We have 17 crystals of two elements. We want one with a minimum direct gap of 0.70 eV, give or take 0.10 eV. Each candidate is calculated in turn, using PBE in FLEUR. A note on structures. These were relaxed with LDA before the calculations here.

Below is the known mean atomic mass of each candidate.

```
candidate,mean atomic mass (u)
ZnSe (wurtzite),72.2
SnS2 (Fd-3m),60.9
HfO2 (rutile),70.2
PdAs2 (C2/c),85.4
RuSi (P2_13),64.6
MgS (P6_3mc),28.2
SnC (zinc blende),65.4
MgTe (P6_3/mmc),76.0
MgTe (wurtzite),76.0
SnO2 (I4_1/amd),50.2
InP (zinc blende),72.9
SiC (P6_3mc),20.0
PtAs2 (C2/c),115.0
ZnO (rock salt),40.7
PbS (rock salt),119.6
ZnO (wurtzite),40.7
SnSe2 (Fd-3m),92.2
```

For crystals of two elements, past results show a trend. When the mean atomic mass is higher, the minimum direct gap is mostly smaller. We let this guide the search.

Candidate one is InP, with a result of 0.82 eV. Above the target, so the next candidate should have a higher mean atomic mass. MgTe (P6_3/mmc), at 76.0 u, gives 0.67 eV. This crystal meets the target, 0.70 eV, and we stop after two runs.